Which of these 13 crystals of space group P3m1 has a density of 4.3 g/cm³, within 0.1 g/cm³? To find out, we calculate the density candidate by candidate, with PBEsol in Quantum ESPRESSO 7.5.

For every candidate the mean atomic mass is known in advance, as listed below.

| candidate | mean atomic mass (u) |
|---|---|
| Al2SbP3 | 45 |
| ZnCdHgSe3 | 103 |
| Si2Ge2SnC | 55 |
| AlPbP | 88 |
| Mg4TiSiO8 | 22 |
| ScAl4BN6 | 21 |
| Be3Cd3SeS5 | 50 |
| Al6CoRu3 | 52 |
| Al4GaBN6 | 23 |
| Zn2TeSe | 84 |
| GaAs3N4 | 44 |
| PdTeSe | 104 |
| Ga3InAsP3 | 61 |

Earlier results for crystals of space group P3m1 show that those with a higher mean atomic mass mostly have a higher density. We use this to guide the choice of candidates. Our starting candidate is Si2Ge2SnC. Its density turns out to be 4.7 g/cm³. The result is above the target. We therefore choose a candidate with a lower mean atomic mass, namely Al2SbP3 at 45 u, and obtain 3.2 g/cm³. From a linear estimate based on the last two runs, the target should lie at a mean atomic mass near 52 u. The closest candidate left is Al6CoRu3, with 52 u. Its result is 5.9 g/cm³. A linear estimate gives a mean atomic mass of about 48 u. Among the remaining candidates, Be3Cd3SeS5 comes closest at 50 u. It gives 4.2 g/cm³. That matches the target of 4.3 g/cm³, so this is the crystal we wanted, and the search is complete after four runs.